## Tuning the lattice parameter b of AlGaSe3 (C2/m) through the pressure

Here the task is to find which pressure gives AlGaSe3 (C2/m) a lattice parameter b of 3.8353 Å, within 0.0020 Å, and PBE calculations in VASP 6.6.1 do the work. We're limited here, because the only settings available for a run are 0, 0.5, 1 and 2 GPa.

We start at 0 GPa, which gives 3.8531 Å. What we have so far is too high. Physics helps here: pressure usually shortens the lattice parameters. Following that, the next setting is 0.5 GPa, and it gives 3.8440 Å. From the last two runs, a straight line suggests about 0.98 GPa. So 1 GPa is next, being the nearest we have, and it comes out at 3.8352 Å. That is within the tolerance of the target, so the search stops here.